## Screening crystals that contain molybdenum for a target phonon-limited resistivity at 300 K

A phonon-limited resistivity at 300 K of 24.76 μΩ cm, with a tolerance of 0.80 μΩ cm, is to be found among 10 crystals that contain molybdenum. Each candidate is calculated separately with r2SCAN in the unnamed code.

Values of Drude plasma energy known from earlier calculations are listed below for each candidate:

| candidate | Drude plasma energy (eV) |
|---|---|
| Ti2AlMo (P4/mmm) | 4.173 |
| Mo2P3 (P-6m2) | 2.700 |
| MoB (Cmcm) | 6.919 |
| Ta3Mo2 (I4/mmm) | 7.062 |
| WMoB (P3m1) | 5.600 |
| MoC (WC type) | 4.178 |
| WMo3 (P4/mmm) | 7.580 |
| NbMoN (P3m1) | 6.740 |
| TaNbMo2 (Heusler) | 8.093 |
| TiMoSi4 (F222) | 3.216 |

Among crystals that contain molybdenum, phonon-limited resistivity at 300 K mostly falls as Drude plasma energy rises according to earlier results. This trend was used to pick the next candidate. The search begins with Ta3Mo2. Its phonon-limited resistivity at 300 K comes out as 10.00 μΩ cm. This is too low, so a crystal with a lower Drude plasma energy is taken next: MoC, with a Drude plasma energy of 4.178 eV. It gives 8.48 μΩ cm. The result for MoC moved away from the target, against the rule of thumb, so Drude plasma energy is evidently not all that matters. The search is continued. To bring the result up, TiMoSi4 was tried, having a lower Drude plasma energy of 3.216 eV. It gives 25.33 μΩ cm. The search is complete: TiMoSi4 gives 25.33 μΩ cm, after three runs in total.